### The electron affinity of films with (010) faces that contain iodine and the search for a target value

This section identifies which of 10 films with (010) faces that contain iodine has an electron affinity of 2.7 eV, within 0.1 eV. We calculated candidates one by one with HSE06@PBE in GPAW. We took the structures from earlier relaxations with PBEsol. The candidates and their band gap, taken from earlier calculations, are given below.

| candidate | crystal structure | film | band gap (eV) |
|---|---|---|---|
| InTlI2(010) | – | 12 Å, Tl at the surface | 1.8 |
| KIO3(010) | P2_1/m | 12.7 Å | 4.7 |
| NaInI2(010) | – | 12 Å, Na at the surface | 1.9 |
| CsPbI3(010) | Pnma | 4.8 Å | 3.9 |
| BaSrI2F2(010) | P2_1/m | 6.8 Å | 5.0 |
| PtI2(010) | P2_1/c | 12.8 Å | 1.0 |
| KInI2(010) | – | 12 Å, K at the surface | 1.8 |
| CsRbSiI5Br(010) | Imm2 | 11.9 Å | 1.1 |
| BiSI(010) | Pnma | 6.2 Å | 2.2 |
| InI(010) | – | 12 Å, In at the surface | 1.8 |

For films with (010) faces that contain iodine, earlier results show that the electron affinity is mostly smaller where the band gap is larger. The search made use of this.

We began with InI(010), which gives 3.0 eV. To lower the result, we chose BiSI(010), whose band gap is larger (2.2 eV). This gives 3.9 eV. With BiSI(010), the value moved away from the target. The band gap is therefore not all that matters, and we continued the search. To lower the result, we chose CsPbI3(010), whose band gap is larger (3.9 eV). This gives 2.6 eV. It is therefore the crystal we were looking for. The search took three runs.